## Picking a crystal by its defect formation energy from among point defects in crystals that contain scandium

The task: find among 9 point defects in crystals that contain scandium one whose defect formation energy is 9.43 eV, within 0.30 eV. I worked through the candidates one at a time with PBEsol in Quantum ESPRESSO.

The table below lists the maximum shift of a host atom for every candidate, taken from earlier calculations.

| candidate | crystal structure | defect | max. shift of a host atom (Å) |
|---|---|---|---|
| CuScO2 | R-3m | Sc vacancy, cell of 27 atoms | 0.32 |
| ScAl2InO6 | R3 | Al vacancy (site 2 of 2), cell of 39 atoms | 0.33 |
| ScAuSi | P-6m2 | Au-on-Sc antisite (site 2 of 2), cell of 24 atoms | 0.09 |
| YSc2N3 | P-3m1 | Y vacancy, cell of 23 atoms | 0.14 |
| ScCd3 | P6_3/mmc | Sc vacancy, cell of 23 atoms | 0.09 |
| Sc2AlGaO6 | R3 | Ga-on-Sc antisite (site 1 of 2), cell of 40 atoms | 0.11 |
| ScGa2InO6 | P-3m1 | Ga vacancy, cell of 29 atoms | 0.21 |
| YSc5N6 | P-3m1 | Li interstitial, cell of 37 atoms | 0.21 |
| YSc2InN4 | P2/m | N vacancy (next to 2 In, 3 Sc and 1 Y), cell of 31 atoms | 0.14 |

Earlier results offer a useful hint for point defects in crystals that contain scandium. Those with a larger maximum shift of a host atom mostly also have a higher defect formation energy, so I chose with that in mind.

The first candidate is the Sc vacancy in CuScO2, and its defect formation energy comes out as 10.54 eV. The result is above the target, so I picked the Ga vacancy in ScGa2InO6, whose maximum shift of a host atom is smaller at 0.21 Å. It gives 9.60 eV. That meets the target of 9.43 eV, so this crystal is the one.